### Search for the share of In replaced by Zn that gives In4Se3S (Pm-3m) a target mean nearest-neighbour distance

The share of In replaced by Zn is to be found at which In4Se3S (Pm-3m) has a mean nearest-neighbour distance of 2.936 Å, within 0.010 Å. Calculations are done with PET-OMat-S in UPET 0.3.1. Calculations are possible at 0, 25, 50, 75 and 100 % and at no other setting.

A first run at 25 % gives 2.869 Å. This lies below the target. For a second point, the run at 50 % gives 2.794 Å. A linear estimate from the last two runs puts the target near 3 %. The closest setting available is 0 %, which gives 2.936 Å. The target of 2.936 Å is met within the tolerance. The search is complete after three runs.